## Which value of the pressure brings TiBiO3 (cubic perovskite) to the wanted density

The question was what pressure brings the density of TiBiO3 (cubic perovskite) to 8.641 g/cm³, give or take 0.010 g/cm³. I searched for the answer with PET-MAD-S 1.6 in UPET. Of all the settings, only 0, 2, 4 and 6 GPa are open to me for runs.

The first calculation was at 4 GPa. It came out at 8.555 g/cm³.

The last result was too low, and since pressure raises the density, 6 GPa was the sensible next setting. That run gave 8.635 g/cm³.

That falls within the tolerance, so I did not need further runs. It took two runs in all.